The task is to find, among 8 crystals of two elements, one whose mean nearest-neighbour distance is 2.07 Å to within 0.03 Å. Each candidate is calculated in turn with PET-MAD-S 1.6 in UPET 0.3.1. To guide the search we use the mean atomic mass, already known for each candidate and listed below.

| candidate | structure | mean atomic mass (u) |
|---|---|---|
| LaPd5 | P6/mmm | 112 |
| MoO3 | Pna2_1 | 36 |
| TaAg2 | P6_422 | 132 |
| TaGe | I4_1md | 127 |
| YMg | CsCl type | 57 |
| HfZn3 | P6_3/mmc | 94 |
| CaCu5 | F-43m | 60 |
| SnF2 | P2_12_12_1 | 52 |

Among crystals of two elements, a higher mean atomic mass has mostly gone with a larger mean nearest-neighbour distance in earlier results. This tells us where to look first.

Our first calculation is for HfZn3, with a result of 2.69 Å. To bring the result down, we pick a crystal with a lower mean atomic mass, namely SnF2 at 52 u. The calculation gives 2.09 Å. This result agrees with 2.07 Å within the tolerance, and the search ends with this crystal after two runs.